### Searching point defects in crystals that contain oxygen for a given substitution energy

Which of these 11 point defects in crystals that contain oxygen has a substitution energy of 6.651 eV, within 0.300 eV? Each candidate is calculated in turn, with SevenNet-l3i5 in SevenNet 0.13.0. Earlier calculations give the change in volume per atom of each candidate:

```
candidate  crystal structure                      defect  change in volume (%)
La3YO6                  P3m1   F-doped, cell of 30 atoms                   0.3
Ba2TiNbO6             P4/mmm  Cs-doped, cell of 30 atoms                   1.8
LaYAlGaO6                 R3  Cd-doped, cell of 40 atoms                   5.3
GdO              zinc blende  La-doped, cell of 32 atoms                  −1.4
NbO                    Pm-3m   F-doped, cell of 24 atoms                   0.6
Ca3SiO5                  R3m  As-doped, cell of 27 atoms                   7.1
Si3GeO8                   C2  Ga-doped, cell of 24 atoms                   5.4
ZnO                 P4_2/mnm   P-doped, cell of 32 atoms                   3.0
Ge2N2O                Cmc2_1  Cl-doped, cell of 30 atoms                   3.9
Ca2SiCO6                 R32  Lu-doped, cell of 40 atoms                  −1.4
MgTa2O6               Pmn2_1   P-doped, cell of 36 atoms                   2.1
```

In point defects in crystals that contain oxygen, the substitution energy is mostly higher where the change in volume per atom is larger. Earlier results show this, and we use it to choose.

The first candidate is Cl-doped Ge2N2O. Its substitution energy comes out at 2.508 eV. The value falls short. The choice moves to a larger change in volume per atom: As-doped Ca3SiO5, at 7.1 %. It gives 6.860 eV. This crystal matches the target 6.651 eV. The search stops after two runs.